At which strain along [001] under uniaxial stress does the density of WMo3 (P2/m) reach 12.383 g/cm³, within 0.006 g/cm³? This is determined by calculations with r2SCAN in VASP 6.6.1. No settings other than -0.75, 0, +0.75 and +1.5 % were considered in the calculations.

The first run, at 0 %, gives 12.421 g/cm³.

The next run used +1.5 %, which gave 12.343 g/cm³. This setting was chosen on the side indicated by physics, since stretching a crystal usually lowers its density and the preceding value was too high.

The target is estimated at about +0.73 % by a straight line through the two latest runs. The nearest setting that can be used is +0.75 %, and it gives 12.382 g/cm³.

This value lies within the tolerance, so the search was concluded after three runs.

A complete record of the runs, arranged in the order in which they were made, is given in the table below.

| strain (%) | density (g/cm³) |
|---|---|
| 0 | 12.421 |
| 1.5 | 12.343 |
| 0.75 | 12.382 |